Goal: find which of 12 crystals that contain gallium comes to an effective hole mass of 0.549 mₑ, within 0.050 mₑ. I ran mBJ in VASP, one candidate after another. Before these calculations, the structures had been relaxed with PBEsol. The minimum direct gap of each candidate is already known from earlier calculations, and I list it in the table below.

| candidate | structure | minimum direct gap (eV) |
|---|---|---|
| Mg2Al3GaO8 | Cm | 5.529 |
| YScGaN3 | P3m1 | 2.660 |
| AlGaBN3 | P3m1 | 4.202 |
| Sc5AlGaN7 | Cm | 2.027 |
| ScGaBi2O6 | R-3 | 3.685 |
| MgScGaO4 | R3m | 5.432 |
| Mg3ScGaO6 | R3m | 4.659 |
| Rb2GaInSe4 | I-42m | 3.048 |
| AlGaIn2N4 | R3m | 1.293 |
| Ga3InN4 | P3m1 | 1.800 |
| ScAl2GaO6 | I-42m | 3.828 |
| GaIn3Sb3As | Cm | 0.375 |

Among crystals that contain gallium, a larger minimum direct gap has mostly gone with a larger effective hole mass in earlier results, so I let that guide which candidate to try.

The search starts at Mg2Al3GaO8, whose effective hole mass is 1.792 mₑ. To bring the value down I chose YScGaN3, with a smaller minimum direct gap (2.660 eV). It gives 0.853 mₑ. Drawing a straight line through the last two results points to a minimum direct gap near 1.731 eV. I ran Ga3InN4, with 1.800 eV, and got 0.697 mₑ. By a straight line through the two latest results, the target lies near a minimum direct gap of 0.984 eV. So next is AlGaIn2N4, at 1.293 eV: 0.537 mₑ. This crystal is the match, and the search is finished after four runs.